This search looks for the share of In replaced by Al at which the density of In2CdO4 (spinel) comes to 6.331 g/cm³, within 0.080 g/cm³, using PBE in VASP 6.6.1. For this question, the workflow performs runs at 0, 25, 50, 75 and 100 % and at no intermediate setting.

At 100 %, the first calculation yields 5.025 g/cm³. An extreme setting gives the first value, and that value is too low. The search therefore continues on the one remaining side with 50 %, which returns 6.005 g/cm³. A linear estimate from the last two runs puts the target near 33 %. We run at 25 %, the closest available setting, and obtain 6.348 g/cm³. The target of 6.331 g/cm³ is met within the tolerance, so no further run is needed.